For ZrTi2SnO8 (Pmm2), the pressure is varied until the density comes to 5.82 g/cm³, within 0.01 g/cm³. The calculations use PBEsol in VASP 6.6.1. Runs are possible at 0, 3, 6 and 9 GPa only.

Run 1, at 0 GPa: 5.72 g/cm³.

The search moves to 3 GPa, because the value is too low and pressure raises the density. At 3 GPa the result is 5.82 g/cm³.

This is within the tolerance, and the search ends after two runs.